For 13 crystals of space group R-3m, the question is which one reaches a Fermi velocity of 9.1 ×10⁵ m/s within 0.2 ×10⁵ m/s. One candidate after another is calculated with revTPSS, using VASP. Before these calculations, all structures had been relaxed using r2SCAN.

Known values of the mean atomic mass for all candidates appear in the table below.

| candidate | mean atomic mass (u) |
|---|---|
| NbWSi2 | 83 |
| Hf2CN | 96 |
| GaCuS2 | 49 |
| Ga2TeS | 75 |
| AuBiSe2 | 141 |
| HgPbTe2 | 166 |
| TiMo | 72 |
| Ta2SiC | 100 |
| NbMoSi2 | 61 |
| Nb2SiC | 56 |
| PdRu | 104 |
| TaNbSi2 | 83 |
| VGaO2 | 38 |

For crystals of space group R-3m, earlier results indicate that the Fermi velocity is mostly higher where the mean atomic mass is higher. This trend guides the choice. First in line is Ga2TeS. Its calculated Fermi velocity is 8.2 ×10⁵ m/s. Too low a result leads to Hf2CN, a candidate with a higher mean atomic mass (96 u). The calculation gives 9.1 ×10⁵ m/s. That crystal meets the target of 9.1 ×10⁵ m/s, and the search stops here.